At which biaxial strain in the (001) plane does the density of LaYGa4Pt4 (P4mm) reach 11.018 g/cm³, within 0.009 g/cm³? This question is answered by calculations with PET-OMat-S in UPET 0.3.1. Only the settings -2, -1, 0, +1 and +2 % can be used in the calculations.

We begin at 0 % and obtain 11.090 g/cm³. Because the current value is too high and stretching a crystal usually lowers its density, the setting is moved accordingly. The run at +1 % gives 11.044 g/cm³. The last two runs suggest, by a linear estimate, a setting of about +1.6 %. The closest one available is +2 %, and it yields 10.997 g/cm³. Since +1 % and +2 % are neighbouring settings whose results bracket the target of 11.018 g/cm³, and neither result is within the tolerance, no available setting satisfies the condition. The nearest result is 10.997 g/cm³, obtained with +2 %. By linear interpolation the target corresponds to about +1.6 %.